**Biaxial strain in the (0001) plane required for a given density of FeCo2 (P-6m2)**

The target is a density of 9.9 g/cm³ for FeCo2 (P-6m2), to within 0.1 g/cm³. The setting varied is biaxial strain in the (0001) plane, and each run uses PET-OMat-S in UPET. Runs exist for -2.4, 0, +1.2 and +2.4 % only.

At 0 %, the starting point, the result is 9.6 g/cm³.

It is known that stretching a crystal usually lowers its density. With the current value too low, the next run uses -2.4 % and yields 9.9 g/cm³.

Here the result is close enough to 9.9 g/cm³ to fall within the tolerance, which ends the search.